# PtSeS (P3m1): choosing the pressure to reach a target mean nearest-neighbour distance

The question here is at which pressure the mean nearest-neighbour distance of PtSeS (P3m1) reaches 2.4576 Å, within 0.0010 Å. We answer it with rev-vdW-DF2 calculations in VASP 6.6.1. Only the settings 0, 1.5, 3 and 6 GPa can be computed, and the search is restricted to these values.

At 6 GPa, the first calculation gives 2.4473 Å. The result so far is too low, and pressure usually brings the atoms closer together. On that basis the search continues with 3 GPa, which returns 2.4577 Å. That is close enough to the target of 2.4576 Å, and the search stops after two runs. For reference, interpolating between runs gives about 3.03 GPa as the setting for exactly 2.4576 Å.